For Nb8CN7 (C2/m), we look for the strain along [100] under uniaxial stress that brings the volume per atom to 10.42 Å³, within 0.01 Å³. Each run uses PBEsol in VASP 6.6.1. We can only run calculations at -1, -0.5, 0, +0.5 and +1 %, so those are the settings we have to work with.

Our first try is at 0 %, and it comes out at 10.47 Å³. Right now we are too high. Here the physics helps: stretching a crystal usually gives it more volume. That points us to -0.5 %, which gives 10.45 Å³. Fitting a straight line to the last two results, we land at roughly -1.25 %. The closest setting is -1 %, and there we get 10.42 Å³. That is within the tolerance, so we stop here after three runs.

Let's put every run in one table, in the order we made them.

| strain (%) | volume per atom (Å³) |
|---|---|
| 0 | 10.47 |
| -0.5 | 10.45 |
| -1 | 10.42 |